This search asks which pressure gives NaCoO2 (R-3m) an isotopically pure lattice thermal conductivity at 300 K of 36.9 W/(m K), to within 0.8 W/(m K). Each step is a PET-OMAD-S calculation in UPET. Each candidate setting must come from this list: 0, 2.5, 5, 7.5 and 10 GPa.

At 0 GPa, the calculation returns 30.9 W/(m K).

The search starts at an extreme setting, and the value there is too low. That leaves only one direction to go. Setting 5 GPa comes next and yields 36.5 W/(m K).

At 5 GPa, the result of 36.5 W/(m K) lies within the tolerance, and the search ends after two runs.